For Mo (bcc), the share of Mo replaced by W is varied until the lattice parameter a is within 0.001 Å of 3.160 Å. All runs use PW91 in GPAW. The data set contains runs at 0, 25, 50, 75 and 100 % and at no other settings.

The first run, at 25 %, gives 3.166 Å. The value is above the target, and the direction of change is not yet known. A second run at 0 % gives 3.160 Å. This value meets the target within the tolerance, and the search is finished after two runs.